Tuning the surface energy of AgCl (wurtzite) through the thickness of a film with (10-10) faces

The target is a surface energy of 0.120 J/m² for AgCl (wurtzite). A deviation of up to 0.006 J/m² is acceptable. We change the thickness of a film with (10-10) faces and calculate with PBEsol in Quantum ESPRESSO. Only the following settings can be chosen for a run: 3.6, 7.3, 10.9 and 14.5 Å.

Our starting point is 7.3 Å. There the calculation gives 0.075 J/m².
This value is too low. One run does not tell us which way to go. So we make a second run at 14.5 Å, which gives 0.007 J/m².
This step made things worse. We try the opposite side instead, at 3.6 Å. There we obtain 0.122 J/m².
This value lies within the tolerance. The search ends after three runs.

Here are all the runs from this text, one per row, in the order they were made.

| thickness (Å) | surface energy (J/m²) |
|---|---|
| 7.3 | 0.075 |
| 14.5 | 0.007 |
| 3.6 | 0.122 |